Target for In4SbP3 (I-42m): density of 5.04 g/cm³, tolerance 0.02 g/cm³. The setting varied is share of P replaced by As. Calculations use MACE-MPA-0 in MACE. Only 0, 33.3, 66.7 and 100 % are open for calculation.

The starting run, at 0 %, yields 4.88 g/cm³. Run one sat at the edge of the available settings and came out too low. With one side left to search, 33.3 % is next. Result: 5.05 g/cm³. That meets the target of 5.04 g/cm³ within tolerance. Search closed after two runs. An interpolation puts exactly 5.04 g/cm³ at roughly 31.3 %.